We search for the strain along [001] under uniaxial stress that brings the volume per atom of CdS (zinc blende) to 24.767 Å³. The tolerance is 0.010 Å³. All runs use Stillinger-Weber in LAMMPS. Runs are possible only at -1, -0.5, 0, +0.5 and +1 %.

At 0 %, the first run yields 24.833 Å³.

So far the result is too high. Since stretching a crystal usually gives it more volume, the next run uses −0.5 %. The result is 24.773 Å³. This result meets the target. The search stops after two runs.